Among 12 crystals that contain lead, the search looks for one with a volume per atom of 13.7 Å³ (within 0.8 Å³). Each candidate is calculated separately with MACE-MPA-0 in MACE. The table below lists the mean atomic mass of each candidate, which was known before the search began.

```
candidate                  mean atomic mass (u)
BaZr2PbO6 (P4mm)                           62.3
Pb2TeSe (Pm)                              155.2
ZrTiPb2O6 (Pmm2)                           64.9
SrPbO3 (cubic perovskite)                  68.6
HgPb5Te6 (P-6m2)                          166.8
RuGePb2O6 (I4/m)                           68.4
SrTiRuPbO6 (P4mm)                          54.0
ZrNbPb2O6 (P4/mmm)                         69.5
LaAlSnPbO6 (F-43m)                         58.8
Si4Ge2Pb3C5 (Cm)                           67.1
SrHfTiPbO6 (Pmmm)                          61.7
Si3Ge2PbC2 (P3m1)                          57.6
```

For crystals that contain lead, the mean atomic mass and the volume per atom have mostly risen together in earlier results. Those with a higher mean atomic mass tend to have a larger volume per atom, and this guides the choice.

SrPbO3 is calculated first, with a result of 15.8 Å³. That is above the target. The next candidate therefore has a lower mean atomic mass: LaAlSnPbO6, at 58.8 u, which gives 12.5 Å³. By a linear estimate from the last two results, the target corresponds to a mean atomic mass near 62.4 u. The closest remaining candidate is BaZr2PbO6 (62.3 u), which yields 15.3 Å³. To bring the result down, the search picks a crystal with a lower mean atomic mass: SrHfTiPbO6 (61.7 u). It gives 13.3 Å³. This crystal fits the search, and no further candidates are needed.